For VCrBi2 (P-3m1), the biaxial strain in the (0001) plane is varied until the Fermi velocity reaches 2.29 ×10⁵ m/s within 0.01 ×10⁵ m/s. Each run is a PBE calculation in FLEUR MaX-R8.1. These calculations start from structures that had already been relaxed with PBEsol. No values are stored for settings other than -0.8, 0, +0.8 and +1.6 %.

First, at -0.8 %: 2.59 ×10⁵ m/s. With the first run at an extreme setting and a result above the target, there is no room to go further out. The search continues with 0 % and obtains 2.49 ×10⁵ m/s. By a linear estimate from the last two runs, the target lies at about +1.60 %. Running at +1.6 %, the nearest available setting, gives 2.29 ×10⁵ m/s. With the target of 2.29 ×10⁵ m/s met within the tolerance, the search ends.